### Finding the pressure that gives Al2CoNi (P4/mmm) a chosen change in volume per atom

Using rSCAN in VASP, we look for the pressure that brings the change in volume per atom of Al2CoNi (P4/mmm) to -2.7 %, within 0.1 %. Runs are available at 1.5, 3, 4.5 and 6 GPa and at no other setting, so the answer must be one of these.

At 6 GPa, our first run yields -3.0 %. Our first choice is the setting at one end of the range, and the result is too low. Only one side is left to search. We continue with 3 GPa, which gives -1.6 %. The target lies between the results at 3 GPa and 6 GPa, so we run next at 4.5 GPa, between the two. It gives -2.3 %. We find no setting within the tolerance. The results for 4.5 GPa and 6 GPa enclose the target, -2.7 %, and 6 GPa lies closest at -3.0 %. Drawing a straight line between the two, we estimate the target at about 5.4 GPa.